The aim is to find the share of Li replaced by Na at which LiCuCl2 (P3m1) has a lattice parameter a of 3.948 Å, within 0.009 Å. Method: PBE in the unnamed plane-wave code. The search is limited to 0, 33.3, 66.7 and 100 %, as runs at other settings are not possible.

The first run, at 0 %, gives 3.877 Å.

Starting at the extreme setting left a value that is too low. Every remaining setting lies on one side. The next run uses 33.3 % and gives 3.950 Å.

That result is close enough to 3.948 Å. The search stops after two runs.